**Picking a crystal by its density among crystals that contain cadmium**

So we have 13 crystals that contain cadmium to pick from. Target density: 4.0 g/cm³, tolerance 0.1 g/cm³. Calculations are PET-MAD-S 1.6 in UPET 0.3.1, one crystal at a time. The table lists the mean atomic mass for each candidate. We have those numbers already.

| candidate | mean atomic mass (u) |
|---|---|
| KLaCd4 (F-43m) | 105 |
| MgZnCd2S4 (P3m1) | 55 |
| Al2GaCd3Sb3Te3 (Cm) | 101 |
| Cs2CdHgCl6 (Fm-3m) | 79 |
| CdPb2Te2Se (P3m1) | 143 |
| Mg4Zn2CdHgS8 (Cm) | 50 |
| CdPbTe2 (P4/mmm) | 144 |
| ZnCd4S5 (Imm2) | 68 |
| CdSiP2 (R3m) | 51 |
| Cd3Os4Si3 (C2/m) | 118 |
| CdSb4 (P2_1/c) | 120 |
| Al4Cd2Se5S3 (Cm) | 59 |
| Cd2PI (P3m1) | 96 |

In crystals that contain cadmium, earlier results link the two. A higher mean atomic mass mostly means a higher density. We let that steer the choice.

1. First candidate: Cs2CdHgCl6. Result: 4.4 g/cm³.
2. Too high. So next we want a lower mean atomic mass. That's ZnCd4S5, at 68 u. It gives 4.7 g/cm³.
3. The result for ZnCd4S5 moved away from the target. That goes against the rule of thumb. So the mean atomic mass isn't all that counts. We keep going. Since we're above the target, we try Al4Cd2Se5S3, with its lower mean atomic mass of 59 u. It gives 4.5 g/cm³.
4. The value is too high, so we move to a lower mean atomic mass. We take CdSiP2 (51 u) and get 3.8 g/cm³.
5. From the last two points, a straight line gives a mean atomic mass of roughly 53 u. MgZnCd2S4 is closest among the rest, at 55 u. We get 4.0 g/cm³.

That is close enough to 4.0 g/cm³. We are done after five runs.